### Finding a crystal with a given formation energy among crystals that contain scandium

The task is to find, among 11 crystals that contain scandium, a crystal whose formation energy is -3.15 eV/atom within 0.10 eV/atom. We use PBE in VASP and calculate one candidate after the other.

The table below lists the mean nearest-neighbour distance for each candidate, taken from earlier calculations.

```
candidate   structure  mean nearest-neighbour distance (Å)
ScN           WC type                                2.287
ScZnAu       P6_3/mmc                                2.742
LuScAlN3         I4mm                                2.088
Sc2In3N5         R-3m                                2.301
ScZn2CuSe4      I-42m                                2.481
Sc2TaNbO8        Cmmm                                2.009
YScTi2O6         P3m1                                2.152
Sc5NiN6         P-3m1                                2.208
ScTaPb2S6        C2/m                                2.556
Sc2TiFeO6        Amm2                                1.884
YScInN3          P3m1                                2.332
```

We pick candidates with one trend in mind. In earlier results for crystals that contain scandium, a larger mean nearest-neighbour distance mostly came with a higher formation energy.

The first candidate is ScZnAu, and its formation energy comes out as -0.62 eV/atom. We need a lower result, which points to a smaller mean nearest-neighbour distance. YScTi2O6, with 2.152 Å, gives -3.06 eV/atom. The result is within the tolerance, and this crystal is the one the search was after.